## Biaxial strain in the (001) plane required for a target density in MnFe2Ni5 (C222)

This entry documents a search for the biaxial strain in the (001) plane at which MnFe2Ni5 (C222) attains a density of 8.06 g/cm³ (tolerance 0.02 g/cm³), using MEAM in LAMMPS 22 Jul 2025. Calculations are available only at the following settings: 0, +1, +2 and +3 %.

The search begins at +1 %, where the result is 8.26 g/cm³. As stretching a crystal usually lowers its density, and the value obtained so far was too high, the search continued with +2 %. The result was 8.16 g/cm³. A straight line through the last two runs reaches the target at about +3.0 %. The nearest available setting is +3 %, which gives 8.05 g/cm³. With this result the target of 8.06 g/cm³ is met within the tolerance, and the search ends.